Using VASP with PBEsol, the longitudinal speed of sound is calculated for one candidate at a time, to find which of 15 crystals with the half-Heusler structure has a value of 5.7 km/s, within 0.2 km/s. Earlier calculations give the mean nearest-neighbour distance for every candidate, as shown in the following table.

```
candidate  mean nearest-neighbour distance (Å)
MgNiBi                                   2.676
HfRuSi                                   2.586
ZrIrSb                                   2.725
TiIrAs                                   2.544
ZnAlAu                                   2.594
LuPdSb                                   2.787
LaNiSb                                   2.825
TaFeSb                                   2.550
HfPtGe                                   2.641
NbFeAs                                   2.439
VFeP                                     2.288
LiMgN                                    2.150
BaSrSi                                   3.343
IrMoSi                                   2.514
LiZnSb                                   2.730
```

For crystals with the half-Heusler structure, previous calculations suggest that a larger mean nearest-neighbour distance usually goes together with a smaller value of the longitudinal speed of sound. The search made use of this trend.

For the first candidate, HfPtGe, the calculated longitudinal speed of sound is 4.4 km/s.

The result lies below the target, so IrMoSi is tried next, as its mean nearest-neighbour distance is smaller (2.514 Å). It gives 5.6 km/s.

Since this lies within the tolerance, this crystal is the one being searched for.